# Search over pressure for a target width of the top valence band of CdGa2Se4 (I-4)

Target: width of the top valence band of CdGa2Se4 (I-4) equal to 1.03 eV, within 0.02 eV. The pressure needed is found from PBEsol calculations in the unnamed code. Only the settings 0, 0.9, 2.1, 4.5 and 9 GPa are available for calculation.

At 0 GPa, 0.88 eV is obtained. 2.1 GPa was chosen next, because the first run, made at one end of the range, had given a value that was too low and left settings on only one side. It gave 1.03 eV. The value is within the tolerance, and the search was stopped here, after two runs.